Matching a target mean nearest-neighbour distance within a set of crystals that contain zirconium

Out of 12 crystals that contain zirconium, which one has a mean nearest-neighbour distance of 2.175 Å, to within 0.020 Å? I calculated the candidates one by one with PET-OMat-S in UPET.

Each candidate's mean atomic mass is known beforehand and shown below.

```
candidate,structure,mean atomic mass (u)
Zr4NbCrN6,P-3m1,49.5
Zr2TaSiC2,P3m1,69.3
ZrWN2,Pmma,75.8
ZrHf2NbSi4,Pmmm,81.7
LiZrS2,R3m,40.6
ZrHf2TiO8,I-42m,52.0
ZrO2,Pbcn,41.1
ZrHf5N6,P2/m,89.0
ZrNiGe2,Pmc2_1,73.8
ZrHfCrN3,P3m1,60.6
Zr2Hf3,R-3m,143.6
Ba3ZrHf2O9,P4/mmm,66.9
```

In crystals that contain zirconium, the mean atomic mass and mean nearest-neighbour distance have tended to move together in earlier results: a higher mean atomic mass mostly means a larger mean nearest-neighbour distance. That guides the search.

1. Starting with ZrO2, the calculated mean nearest-neighbour distance is 2.058 Å.
2. Too low, so the next choice is ZrHf2TiO8, whose mean atomic mass is higher at 52.0 u. The result is 1.983 Å.
3. Against the trend, ZrHf2TiO8 ends up further from the target. That means the mean atomic mass does not account for everything. Since the result is too low, I moved to a crystal with a higher mean atomic mass, namely Ba3ZrHf2O9 (66.9 u), which gives 2.276 Å.
4. Fitting a straight line to the last two results suggests a mean atomic mass of about 61.8 u. Among the remaining candidates, ZrHfCrN3 (60.6 u) is nearest, and it gives 2.175 Å.

So this is the one, and the search ends after four runs.